Which of 9 crystals of space group P4/mmm has a longitudinal speed of sound of 6.77 km/s, within 0.20 km/s? We calculated the longitudinal speed of sound one candidate at a time with r2SCAN in VASP 6.6.1.

From earlier calculations, the candidates have the following values of mean nearest-neighbour distance.

| candidate | mean nearest-neighbour distance (Å) |
|---|---|
| SrCa2AsBr3 | 3.01 |
| Sc5InN6 | 2.24 |
| SrCaS2 | 2.94 |
| Pb2TeSe | 3.18 |
| HfTaC2 | 2.26 |
| BaTaNO2 | 2.22 |
| HgPd | 2.87 |
| ZrTaSi2 | 2.62 |
| CaTaNO2 | 2.16 |

Since crystals of space group P4/mmm with a larger mean nearest-neighbour distance have mostly shown a lower longitudinal speed of sound in earlier results, the candidates are chosen with this in mind. Starting with Pb2TeSe, we obtain 3.25 km/s. The result is under the target, so the next choice was HfTaC2, with its smaller mean nearest-neighbour distance of 2.26 Å. It gives 6.61 km/s. This lies within the tolerance around the target of 6.77 km/s, so this crystal is the one sought, found after two runs.